Calculations with PET-OMAD-S in UPET determine which pressure brings the lattice parameter a of AlCo (CsCl type) to 2.793 Å, within 0.001 Å. Runs are possible only at the following settings: 0, 1.5, 3 and 6 GPa.

The first run, at 0 GPa, gives 2.822 Å. With the result too high, the search turns to the side indicated by physics: pressure usually shortens the lattice parameters. Accordingly, 1.5 GPa is run next and returns 2.814 Å. By a linear estimate through the last two points, the target lies at about 5.4 GPa. The next run uses 6 GPa and yields 2.793 Å. With this result inside the tolerance of the target, the search is complete.